### Choosing the share of Ga replaced by In at which GaAlSb2 (P-4m2) attains a required mean nearest-neighbour distance

For GaAlSb2 (P-4m2), which share of Ga replaced by In gives a mean nearest-neighbour distance of 2.660 Å, within 0.003 Å? We answer this with calculations in UPET, using PET-OMat-S+D3(BJ). Runs are possible at 0, 33.3, 66.7 and 100 % and at no other settings.

At 100 %, the starting point, the result is 2.717 Å.

With the first setting already at the limit of the range and its result too high, every remaining candidate lies on one side. Next in line is 66.7 %, with a result of 2.688 Å.

Drawing a straight line through the last two results, we expect the target at about 35 %. The nearest setting we can use is 33.3 %. It gives 2.670 Å.

The last two points, joined by a straight line, reach the target at about 15 %. The closest available setting, 0 %, gives 2.659 Å.

This is within the tolerance of the target, and the search is complete.